# Adjusting biaxial strain in the (111) plane to reach a set band gap for CdTe (zinc blende)

Task: find the biaxial strain in the (111) plane at which the band gap of CdTe (zinc blende) reaches 1.326 eV, within 0.020 eV. Calculations use HSE06 in PySCF. Relaxation of the structures had been done separately with PBEsol. Runs can only be made at the following settings: 0, +1, +2 and +3 %.

The first run, at 0 %, gives 1.451 eV. Setting +1 % was chosen next. The first run, at the end of the available range, had given a value above the target, which leaves only settings on one side. The run with +1 % gives 1.340 eV. The search ends here, since the result is close enough to the target. Total: two runs.